Goal: among 10 crystals of space group C2/c, one with a Debye temperature of 457.70 K, within 10.00 K. The Debye temperature is calculated per candidate with SevenNet-l3i5 in SevenNet 0.13.0.

For guidance we use the mean atomic mass, which is known for all candidates:

```
candidate  mean atomic mass (u)
Mn5B2                     42.33
PtP2                      85.68
BaS2                      67.15
LuScTi2O7                 38.88
Sr3Si2Sb4                 89.56
PdP2                      56.12
NiP2                      40.21
Sr3Si2P4                  49.21
Ga2Ge2O7                  36.06
LuYSi2O7                  39.28
```

The search is guided by earlier results for crystals of space group C2/c: where the mean atomic mass is higher, the Debye temperature is mostly lower.

First we calculate PtP2: the Debye temperature is 278.23 K.

The result falls short of the target. We pick a crystal with a lower mean atomic mass, PdP2 at 56.12 u, and obtain 294.26 K.

Since the value is below the target, the next choice is LuScTi2O7, whose mean atomic mass is lower at 38.88 u. The result is 429.14 K.

The value is too low. Ga2Ge2O7, with a lower mean atomic mass of 36.06 u, comes next and gives 453.36 K.

This crystal meets the target of 457.70 K, and the search stops here.